One candidate at a time, HSE06@PBE calculations in GPAW give the minimum direct gap of 9 crystals that contain arsenic until one reaches 2.3 eV, within 0.1 eV. Structures come from an earlier relaxation with PBE. The mean atomic mass is already known for every candidate:

| candidate | mean atomic mass (u) |
|---|---|
| Li3AsTe4 (I-42m) | 76 |
| Sr4As2O (I4/mmm) | 74 |
| Al2Ga2SbAs3 (Cm) | 67 |
| AlGa3As2P2 (Amm2) | 56 |
| Ga3SbAsP (Imm2) | 73 |
| TaSi2AsO8 (I-4m2) | 37 |
| Na2Ca2SbAs (P4mm) | 54 |
| K4ZnSbAs (R3m) | 60 |
| Li2Pd4BiAsO8 (P4mm) | 53 |

In earlier results on crystals that contain arsenic, mean atomic masses and minimum direct gaps mostly move in opposite directions: a higher mean atomic mass, a smaller minimum direct gap. That guides the choice.

The first candidate is TaSi2AsO8. Its minimum direct gap comes out as 3.7 eV. Too high. A crystal with a higher mean atomic mass comes next: AlGa3As2P2, at 56 u. It gives 1.8 eV. Joining the last two results by a straight line points to a mean atomic mass of roughly 51 u. Li2Pd4BiAsO8 lies nearest with 53 u and yields 2.1 eV. In total, three runs were made. Following the rule that guided the search, the results point to a mean atomic mass between 37 u and 53 u. No untried candidate has a mean atomic mass there. The closest one was Li2Pd4BiAsO8, at 2.1 eV. This ends the search without a match.